Calculations with SevenNet-l3i5 in SevenNet 0.13.0 were used to find, among 10 crystals of space group P-6m2, one whose longitudinal speed of sound is 5.7 km/s, within 0.1 km/s. One candidate was calculated at a time.

The table below gives the mean nearest-neighbour distance for each candidate, as obtained in earlier calculations.

| candidate | mean nearest-neighbour distance (Å) |
|---|---|
| EuAl9CoPd | 2.55 |
| RbIn6Ni4 | 2.69 |
| AlGaIn2O6 | 1.98 |
| AlGaIn2Se6 | 2.62 |
| MgHfInC | 2.48 |
| Ti2Ta3NbN6 | 2.18 |
| Ti2Se2O | 2.33 |
| AgAu2Sb | 2.93 |
| AlGaIn2S6 | 2.46 |
| Cu7Au | 2.58 |

For crystals of space group P-6m2, a larger mean nearest-neighbour distance has been found in earlier results to go mostly with a lower longitudinal speed of sound. The choice was guided by this.

The first candidate taken was AlGaIn2S6, and its longitudinal speed of sound came out as 5.2 km/s.

To bring the result up, Ti2Se2O was taken next, as its mean nearest-neighbour distance of 2.33 Å is smaller. It gave 5.3 km/s.

Too low a result was obtained, and the next candidate, Ti2Ta3NbN6, was picked for its smaller mean nearest-neighbour distance of 2.18 Å. Its result is 6.5 km/s.

The search has been stopped without a match. From the results so far and the rule that guided the search, the wanted crystal should have a mean nearest-neighbour distance between 2.18 Å and 2.33 Å, but none of the untried candidates falls in that range. The closest result was that of Ti2Se2O, with 5.3 km/s.